# Screening crystals that contain oxygen by mean nearest-neighbour distance

Using PBEsol in VASP 6.6.1, I calculated the mean nearest-neighbour distance for one candidate at a time, to find which of 12 crystals that contain oxygen reaches 2.170 Å within 0.020 Å. Below is the mean atomic mass of every candidate, which did not need to be calculated:

```
candidate     structure  mean atomic mass (u)
ZnCuO2           P4/mmm                 40.23
ScPO4               I-4                 23.32
NaGaO2           Pna2_1                 31.18
ScInB2O6            R32                 27.74
HfSnO4           I4_1/a                 60.20
La2ZnSnO6         Fm-3m                 55.79
Ba2LaAsO6         Fm-3m                 58.45
MgZn2CdSi2O8         C2                 32.26
La2YAlO6          Fm-3m                 48.97
ZnCdS2O8           Amm2                 30.83
CeLu2YO6            R32                 67.50
BaHfFeO4           I4mm                 62.24
```

The search was guided by a trend seen in earlier results for crystals that contain oxygen, namely that a higher mean atomic mass mostly comes with a larger mean nearest-neighbour distance.

1. For Ba2LaAsO6, the first candidate, the result was 2.135 Å.
2. To bring the value up, the next crystal needed a higher mean atomic mass. I took HfSnO4, with 60.20 u, and the result was 2.011 Å.
3. Contrary to the rule of thumb, HfSnO4 moved the result away from the target. The mean atomic mass clearly does not decide the matter alone, and the search went on. As the value was too low, I moved to CeLu2YO6, whose mean atomic mass of 67.50 u is higher. It gave 2.172 Å.

This is the crystal sought. The search took three runs in total.